We sought the biaxial strain in the (001) plane at which the mean nearest-neighbour distance of Sr2ZrO4 (I4/mmm) reached 2.171 Å to within 0.001 Å, using rigid-ion Morse calculations in LAMMPS. The available runs covered -4.5, -3, -1.5 and 0 % and no other settings.

Starting at −1.5 %, we obtained 2.184 Å. −4.5 % came next and gave 2.171 Å. It was chosen because the value had been too high and stretching a crystal usually moves its atoms apart. It was within the tolerance, so the search stopped there.